The aim is to find the biaxial strain in the (001) plane that gives NiSb2 (Pnnm) a density of states near the Fermi level of 0.457 states/eV per atom, within 0.004 states/eV per atom. This is worked out with a series of calculations using PBEsol in FLEUR MaX-R8.1. The crystal structures were relaxed beforehand with PBE, a different method from the one used for these values. Only -2.4, -1.2, 0, +1.2 and +2.4 % are available as settings for the runs.

A first calculation at 0 % yields 0.433 states/eV per atom. The value is below the target, and it is not yet clear which way the setting should change. At +2.4 % the result is 0.489 states/eV per atom. On a straight line through the last two points, the target sits at about +1.0 %. The closest setting available is +1.2 %, with a result of 0.456 states/eV per atom. That is close enough, and the search ends.